To find where the minimum direct gap of Se2S (C2) equals 0.841 eV within 0.020 eV, we vary the biaxial strain in the (001) plane and calculate each setting with PBE+D3(BJ) in VASP. We compute this quantity only at -3, -2, -1 and 0 %.

A first calculation at 0 % gives 1.030 eV.

The search starts at one end of the range, where the value turns out too high. The remaining settings all lie on one side, and the run with -2 % returns 0.833 eV.

This result lies within the tolerance, and the search ends.

An interpolation between the calculated points reaches 0.841 eV exactly at about -1.92 %.